For HfS2 (CdI2 type), the biaxial strain in the (0001) plane is sought at which the effective hole mass comes to 0.66 mₑ, with a tolerance of 0.01 mₑ. Each run is a PBE calculation in FLEUR MaX-R8.1. All calculations start from structures relaxed beforehand with PBE+D3(BJ). Calculations are available only at -3, -1.5, 0, +1.5 and +3 %.

The first run, at 0 %, gives 0.63 mₑ.
The value falls short of the target, but one run alone does not reveal the direction to go. A second run at -3 % gives 0.32 mₑ.
This moved away from the target. The search therefore turns to the other side, at +1.5 %, which gives 0.66 mₑ.
The result is close enough to 0.66 mₑ to lie within the tolerance, so the search stops here.

The table below lists all runs described above in the order in which they were carried out.

```
strain (%),hole mass (mₑ)
0,0.63
-3,0.32
1.5,0.66
```